The aim was to find, among 11 crystals of space group R3m, one whose effective hole mass is 0.914 mₑ to within 0.040 mₑ, calculating candidates one after another with PBE in VASP.

From earlier calculations, the candidates have the following values of band gap.

| candidate | band gap (eV) |
|---|---|
| Y2ScInN4 | 0.873 |
| ScAlO3 | 3.981 |
| Zr2NiPtSn2 | 0.664 |
| BaSrTi2O6 | 2.353 |
| Zn3Cd2Se2S3 | 0.682 |
| Al4GaSb5 | 0.535 |
| CaZrHfPbO6 | 3.585 |
| KNaLi2I2Cl2 | 3.428 |
| Zn4CdSe4S | 0.734 |
| Al4InN5 | 1.267 |
| ZrSi7C8 | 0.899 |

In earlier results for crystals of space group R3m, the effective hole mass was mostly larger where the band gap was larger. The search uses this as a guide.

For Zr2NiPtSn2, the first candidate, the effective hole mass is 0.586 mₑ. The result is under the target, so the next choice was ZrSi7C8, with its larger band gap of 0.899 eV. It gives 0.908 mₑ. With this the target of 0.914 mₑ is met within the tolerance, and this crystal is the answer.